We are looking for an ionisation energy of 5.39 eV, within 0.10 eV, among 10 films that contain germanium. The ionisation energy is calculated for one crystal at a time, with PBE+D3(BJ) in CP2K. The table below lists the mean nearest-neighbour distance of each candidate, known from earlier calculations.

```
candidate,crystal structure,film,mean nearest-neighbour distance (Å)
SiGeC(010),Imm2,3.4 Å,1.958
GeSnPbC(11-20),R3m,4.1 Å,2.293
Ge3F(111),–,"10 Å, H-capped, F at the surface",2.110
Ge3Br(111),–,"10 Å, H-capped, Br at the surface",2.396
Ge3N4(0001),P6_3/m,6.2 Å,1.799
Ga2SiGeO7(010),Cm,12.2 Å,1.745
Si2GeC(11-20),R3m,3.5 Å,1.936
GeSnO4(100),P-42_1m,9.2 Å,1.920
Ge3Cl(111),–,"10 Å, H-capped, Cl at the surface",2.319
GeO2(100),rutile,4.4 Å,1.845
```

For films that contain germanium, earlier results show the mean nearest-neighbour distance and the ionisation energy mostly moving in opposite directions, so a larger mean nearest-neighbour distance suggests a lower ionisation energy. That guides our choice.

Starting with GeO2(100), we get 8.70 eV. That's above the target. Next is Ge3Cl(111), whose mean nearest-neighbour distance is larger at 2.319 Å, and it gives 5.95 eV. Too high a result points to a larger mean nearest-neighbour distance, and Ge3Br(111), at 2.396 Å, is calculated next, yielding 5.46 eV. So this crystal is the one we were looking for.